Matching a wanted ionisation energy within films with (010) faces

Among 13 films with (010) faces, we are looking for an ionisation energy of 7.231 eV, within 0.100 eV, calculating one candidate after another with PBE in GPAW.

We already have the mean nearest-neighbour distance for all candidates from earlier work, as follows.

```
candidate         crystal structure    film  mean nearest-neighbour distance (Å)
Zn3CdHg2Se6(010)                 Cm  19.0 Å                                 2.52
Li4SiGeS6(010)                   Cm  17.7 Å                                 2.25
GeSnO4(010)                    Cmmm  13.3 Å                                 1.96
Al3SbAs2(010)                  Imm2  12.5 Å                                 2.51
Sc2GeTe3Se(010)                Imm2   5.9 Å                                 2.72
AlGa3Bi2As2(010)                 Cm  10.8 Å                                 2.56
Ga2Te3(010)                      Cc  19.3 Å                                 2.62
Ge2SnTe3(010)                    Cm   8.6 Å                                 2.87
In3SbAsP(010)                    Cm   4.4 Å                                 2.59
SnO2(010)                      Pbcn   5.8 Å                                 2.01
YIn2N3(010)                    Immm   9.7 Å                                 2.33
TiO2(010)                      Pnma   3.8 Å                                 1.82
ScNbSi2(010)                 Pmn2_1  13.9 Å                                 2.52
```

We lean on earlier results for films with (010) faces, in which a larger mean nearest-neighbour distance mostly goes together with a lower ionisation energy. First up is ScNbSi2(010), with an ionisation energy of 2.299 eV. To bring the value up to the target, we chose a crystal with a smaller mean nearest-neighbour distance, namely TiO2(010) at 1.82 Å. The result is 7.810 eV. A linear estimate from the last two results points to a mean nearest-neighbour distance near 1.89 Å. The nearest remaining candidate is GeSnO4(010) (1.96 Å), which gives 7.430 eV. The straight line through the last two results reaches the target at a mean nearest-neighbour distance of about 2.03 Å, so SnO2(010), with 2.01 Å, is next. It comes out at 7.354 eV. To bring the value down to the target, we chose a crystal with a larger mean nearest-neighbour distance, namely Li4SiGeS6(010) at 2.25 Å. The result is 5.950 eV. Here is where things stand: no remaining candidate has a mean nearest-neighbour distance between 2.01 Å and 2.25 Å, which is the window the results and the search rule point to. The nearest value we found was 7.354 eV, for SnO2(010). That closes the search.